## Formation energy of Sc2InN3 (P2_1/m) as a function of share of Sc replaced by Ga

At which share of Sc replaced by Ga does the formation energy of Sc2InN3 (P2_1/m) reach -0.6400 eV/atom, within 0.0600 eV/atom? PBEsol calculations in VASP are used to find out. Runs are available only at 0, 25, 50, 75 and 100 %.

We begin at 100 % and obtain -0.0733 eV/atom.

The first result, obtained at the outermost setting, exceeds the target. All remaining settings therefore lie in one direction, and the next run, with 50 %, gives -0.6376 eV/atom.

The value falls inside the tolerance, and the search ends here.